This section describes how I searched 8 crystals of three elements for a minimum direct gap of 1.589 eV (within 0.050 eV), computing the minimum direct gap for each candidate in turn with LDA in GPAW 26.7.0 with local orbitals. Prior to these calculations, the crystal structures were relaxed with r2SCAN+D3(BJ).

The table below gives the known mean atomic mass for every candidate.

```json
[
  {"candidate": "Hf2Se3S", "structure": "Pm", "mean atomic mass (u)": 104.33},
  {"candidate": "H2SO4", "structure": "P2_12_12_1", "mean atomic mass (u)": 14.01},
  {"candidate": "W4Se7S", "structure": "P3m1", "mean atomic mass (u)": 110.02},
  {"candidate": "Ga4TeSe3", "structure": "P2/m", "mean atomic mass (u)": 80.43},
  {"candidate": "HfSnS4", "structure": "P-3m1", "mean atomic mass (u)": 70.91},
  {"candidate": "H4C8N", "structure": "P-1", "mean atomic mass (u)": 8.78},
  {"candidate": "Ga2SeS", "structure": "Cm", "mean atomic mass (u)": 62.62},
  {"candidate": "MgSn3O4", "structure": "Pmm2", "mean atomic mass (u)": 55.55}
]
```

Earlier results for crystals of three elements show that those with a higher mean atomic mass mostly have a smaller minimum direct gap. I used this to guide the choice of the next candidate. The minimum direct gap of Ga4TeSe3, the first candidate, is 0.523 eV. Because this is too low, I picked Ga2SeS next, with a lower mean atomic mass (62.62 u). The calculation yields 1.556 eV. For Ga2SeS, I obtain 1.556 eV, which satisfies the target after two runs.